HfTiO4 (Cmmm): setting the minimum direct gap by biaxial strain in the (001) plane

Sought here is the biaxial strain in the (001) plane that gives HfTiO4 (Cmmm) a minimum direct gap of 2.316 eV within 0.005 eV. The values come from PBEsol in Quantum ESPRESSO 7.5. At settings other than -1.6, -0.8, 0, +0.8 and +1.6 %, no runs can be done.

Starting at 0 % yields 2.256 eV. With the value below target and no direction yet known, a run at +1.6 % follows and yields 2.216 eV. A straight line through the last two runs reaches the target at about -2.40 %. The nearest available setting, -1.6 %, gives 2.319 eV. The target of 2.316 eV is met within the tolerance, and the search is complete after three runs.

For reference, every run from the steps above is collected here, in order.

```
strain (%)	minimum direct gap (eV)
0	2.256
1.6	2.216
-1.6	2.319
```